This search aims to find the pressure at which Ti6Nb2Si7Ge (Pmmm) attains a lattice parameter b of 4.2536 Å, to within 0.0060 Å, using PBEsol calculations in GPAW. Runs were possible at 0, 2, 4 and 6 GPa and at no other settings, which limits the question to these points.

The first run, at 2 GPa, gives 4.2989 Å. The value so far was too high. Because pressure usually shortens the lattice parameters, the next run used 6 GPa, which gave 4.2181 Å. A straight line through the last two runs reaches the target at about 4.2 GPa. The nearest available setting is 4 GPa, which gives 4.2575 Å. This lies within the tolerance, so the search ends here.